# Adjustment of shear strain between [11-20] and [0001] to meet a minimum direct gap specification for InAlSb2 (R3m)

This memo reports a search for the shear strain between [11-20] and [0001] at which InAlSb2 (R3m) has a minimum direct gap of 0.87 eV, to within 0.01 eV. All runs use HSE06 in VASP. Before these calculations, all structures were relaxed using PBE. Only the following settings can be checked: 0, +2.25, +4.5 and +6.75 %.

At 0 %, the starting point, the result is 0.90 eV. Too high at the extreme setting means every candidate left lies on one side of it. The next run uses +4.5 % and returns 0.82 eV. A straight line through the last two runs reaches the target at about +1.7 %. The nearest available setting is +2.25 %, which gives 0.88 eV. This lies within tolerance of the target of 0.87 eV, and the search ends after three runs.

Each run discussed so far appears in the following table, listed in the order it was made.

```
strain (%)	minimum direct gap (eV)
0	0.90
4.5	0.82
2.25	0.88
```